Lattice parameter c of CoNi2RuSi8 (R3m) as a function of pressure

The question is which pressure gives CoNi2RuSi8 (R3m) a lattice parameter c of 37.87 Å, allowing 0.03 Å. It is settled by PET-MAD-S 1.6 calculations in UPET 0.3.1. Of all possible settings, only 0, 2, 4, 6 and 8 GPa are covered by calculations.

Starting at 0 GPa yields 38.31 Å. At this point the value is too high. From physics, pressure usually shortens the lattice parameters, so 4 GPa comes next, with a result of 37.99 Å. On a straight line through the previous two results the target falls at about 5.5 GPa. Running at 6 GPa, the nearest setting, gives 37.85 Å. Here the result is close enough to 37.87 Å to fall within the tolerance, which ends the search.